**Maximum zone-centre phonon frequency without LO shift of Si5Sn (Imm2) as a function of pressure**

This search varies the pressure for Si5Sn (Imm2). The target is a maximum zone-centre phonon frequency without LO shift of 483.52 cm⁻¹, give or take 0.70 cm⁻¹. The calculations use GFN1-xTB in tblite. The settings available for runs are 0, 0.5, 1 and 1.5 GPa, and no others.

The search begins with a run at 0 GPa, which gives 478.64 cm⁻¹. The first run sat at the edge of the available settings. Its value came out too low. All remaining candidates lie on one side, and 1 GPa is next. It yields 488.60 cm⁻¹. The last two runs, joined by a straight line, hit the target near 0.49 GPa. The closest available setting is 0.5 GPa, which gives 483.68 cm⁻¹. This result meets the target. The search stops after three runs.

Here are the runs described above, listed in the order made.

| pressure (GPa) | max. phonon at Γ, no LO shift (cm⁻¹) |
|---|---|
| 0 | 478.64 |
| 1 | 488.60 |
| 0.5 | 483.68 |